Which of the crystals that contain arsenic comes closest to a target density

To find a crystal among 12 crystals that contain arsenic with a density of 2.9 g/cm³ (within 0.1 g/cm³), I calculated candidates one at a time using GFN1-xTB in tblite.

The table lists the known mean atomic mass for each candidate.

| candidate | mean atomic mass (u) |
|---|---|
| Al2Ga4As3P3 (Cm) | 54 |
| Al6As5P (Pm) | 47 |
| Al2Ga3As4P (R3m) | 59 |
| B4AsN3 (Cm) | 20 |
| GaIn2As2P5 (R3m) | 60 |
| Al3BAsP3 (Pmm2) | 32 |
| GaAlAs2 (Ima2) | 62 |
| Al2In2AsP3 (Cmm2) | 56 |
| Al3Ga3AsP5 (Pmm2) | 43 |
| AlGa4As5 (Cm) | 68 |
| Al2In2SbAs3 (R3m) | 79 |
| AlGa8InAs10 (P-4) | 72 |

Going by earlier results for crystals that contain arsenic, those with a higher mean atomic mass mostly have a higher density. This guides which one to try.

I began with Al2In2AsP3 and got a density of 4.0 g/cm³.

To bring the value down, Al3BAsP3 is next, as its mean atomic mass is lower (32 u). The result is 2.8 g/cm³.

It falls within the tolerance, so the crystal has been found.